Goal of this search: a strain normal to the plane of 0.584 % for ZrHfAl4C5 (R3m), with a tolerance of 0.100 %. The setting varied is biaxial strain in the (0001) plane. Calculations use PBEsol in VASP 6.6.1. We may pick from -2.4, -1.2, +1.2 and +2.4 %. No other setting can be run.

First try: +2.4 %. This gives -1.042 %.

We know that a crystal that is stretched in a plane usually gets thinner across it. The current value is too low. This points to +1.2 % as the next setting. The result is -0.528 %.

A straight line through the last two runs reaches the target near -1.4 %. The closest available setting is -1.2 %. It gives 0.537 %.

The result matches 0.584 % within the tolerance. We stop here.